In this section, 10 films with (100) faces were searched for one with an electron affinity of 3.48 eV to within 0.04 eV. The runs were made one after another with LDA in VASP. Before these calculations, the structures had been relaxed with a different method, r2SCAN.

The table below lists the band gap of the candidates, taken from earlier calculations.

```
candidate         crystal structure             film  band gap (eV)
CO2(100)                   P4_12_12            8.1 Å            4.7
Al2Ga3Sb4As(100)               Imm2            8.6 Å            0.4
Si3Sn(100)                     P2/m  5.7 Å, H-capped            1.2
MgZn2Te3(100)                  Imm2            4.4 Å            2.5
Zn4TeSe2S(100)                I-42m           14.2 Å            0.7
GeSn(100)                      Pmna  6.4 Å, H-capped            0.7
SiO2(100)                    rutile            6.3 Å            4.7
Sr2ZrTiO6(100)                 I4/m           11.2 Å            2.9
CaSO4(100)                     Cmcm           10.5 Å            5.6
ZrS2(100)                    Pca2_1            6.4 Å            1.2
```

The selection was guided by earlier results for films with (100) faces, in which the electron affinity was mostly smaller where the band gap was larger.

1. The first crystal calculated was Zn4TeSe2S(100). Its electron affinity came out at 4.29 eV.
2. The value lay above the target. The next candidate therefore had a larger band gap: Sr2ZrTiO6(100), with 2.9 eV, which gave 3.51 eV.

This crystal was therefore the one sought, and the search ended after two runs.